At what biaxial strain in the (001) plane does the volume per atom of CoNi3 (Cmmm) reach 11.3 Å³, within 0.1 Å³? Calculations with MEAM in LAMMPS answer this. We may pick from -2, -1, 0, +1 and +2 %. No other setting can be run.

The first run, at 0 %, gives 11.0 Å³. Our value is too low. Because stretching a crystal usually gives it more volume, the search moves toward +1 %. That run gives 11.1 Å³. By a straight line through the last two points, the target lies at about +3.0 %. The run at +2 %, the nearest setting, gives 11.3 Å³. The result matches 11.3 Å³ within the tolerance. We stop here.